Which pressure gives Cu2Ag3AuSn2 (Amm2) a density of 10.8 g/cm³, within 0.1 g/cm³? This is found by calculation, with PBEsol in GPAW. The available settings are 0, 5, 10, 15 and 20 GPa, and no others.

The first run, at 15 GPa, gives 12.0 g/cm³. The value so far is too high. Since pressure raises the density, the next setting is 10 GPa, on the side this points to. It gives 11.7 g/cm³. Drawing a straight line through the last two results puts the target near -5.0 GPa. At 0 GPa, the nearest available, the value is 10.8 g/cm³. The result is within the tolerance. The search is complete after three runs.

All runs described above, in the order they were made:

| pressure (GPa) | density (g/cm³) |
|---|---|
| 15 | 12.0 |
| 10 | 11.7 |
| 0 | 10.8 |